Searching crystals of space group I-42m for a target effective hole mass

This search asks which of 9 crystals of space group I-42m has an effective hole mass of 0.218 mₑ to within 0.050 mₑ. Candidates are calculated one by one with LDA, using SIESTA.

Here are the band gaps of the candidates, from calculations done before.

```
candidate,band gap (eV)
Cd4TeSeS2,0.686
AlCd2AgS4,1.453
CsRb2TaO8,3.263
TiAg4Se4,1.080
MgCu2SiS4,1.902
Li2AgPSe4,1.195
Zn2AlAgSe4,1.125
CaZr2PbO6,3.275
SrZrAl2O6,2.778
```

For crystals of space group I-42m, earlier results suggest that the band gap and the effective hole mass tend to rise together. That helps in choosing which candidate to try. The search begins with Zn2AlAgSe4. Its calculated effective hole mass is 0.270 mₑ. The result is above the target. Next is TiAg4Se4, with a smaller band gap of 1.080 eV, which gives 1.597 mₑ. This goes against the rule of thumb, since TiAg4Se4 moved away from the target. The band gap is clearly not the only factor, and the search goes on. Since the value is too high, we move to Cd4TeSeS2, which has a smaller band gap (0.686 eV). The result is 0.187 mₑ. This crystal meets the target of 0.218 mₑ, so the search stops after three runs.